### Na3AsSe3 (P2_13): choosing the biaxial strain in the (001) plane to reach a target volume per atom

This section describes a search: at which biaxial strain in the (001) plane does the volume per atom of Na3AsSe3 (P2_13) come to 24.513 Å³, within 0.070 Å³? The calculations were done with PET-MAD-S 1.6, using UPET. Keep in mind that calculations can be run only at -2.4, -1.2, 0, +1.2 and +2.4 %, so the answer has to be one of these settings.

A first run at 0 % yields 25.172 Å³.

The result so far is too high, and stretching a crystal usually gives it more volume. On that basis the search continues with -2.4 %, which returns 24.492 Å³.

This is within the tolerance, so the search ends here.